We wish to know the pressure at which the lattice parameter a of Na2SeO (P-6m2) comes to 4.20 Å, give or take 0.01 Å. Calculations with PBE, carried out in GPAW, will settle the question. Only the settings 0, 2.5, 5 and 10 GPa can be computed. Intermediate values are not available.

A first calculation at 0 GPa yields 4.30 Å.

As the current value is too high and pressure usually shortens the lattice parameters, the search moves to 2.5 GPa. This gives 4.21 Å. This lies within the tolerance, so we are finished after two runs.